### The Young's modulus across crystals that contain cadmium and the search for a target value

The task is to find, among 16 crystals that contain cadmium, a crystal whose Young's modulus is 85.8 GPa within 5.0 GPa. The calculations use MACE-MPA-0 in MACE. They are done one candidate at a time. The following table lists the volume per atom of the candidates. All values come from earlier calculations.

```
candidate,volume per atom (Å³)
ZnBeCdSe3 (P3m1),23.5
ZnCd2S3 (P3m1),24.2
Zn7CdO8 (Amm2),12.9
CdCu2GeO4 (P-3m1),13.5
Cd3Te2S (I-4m2),32.9
MgGa2In2CdO8 (Cm),12.7
Zn5Cd2O7 (R3m),13.6
MgCdSi4Sn2O12 (C2),12.7
MgCdO2 (P4/mmm),12.0
CdCo2Hg (Heusler),15.6
Cd4SiGeSn2O12 (R-3),11.3
Mn2CdSnO6 (R3),12.0
AlCd2Ni (Pm),18.1
ZnCdSeS (Pmm2),24.8
AlGaIn2Cd2O8 (R3m),13.0
SrCd2Sb2 (P-3m1),31.4
```

Earlier results on crystals that contain cadmium help here. Where the volume per atom is larger, the Young's modulus is mostly lower. The next candidate is chosen on this basis.

The first candidate is Zn7CdO8. Its Young's modulus comes out as 99.5 GPa. Above the target, so we move to a larger volume per atom. CdCo2Hg (15.6 Å³) yields 88.1 GPa. This is the crystal we wanted. No further candidates are needed.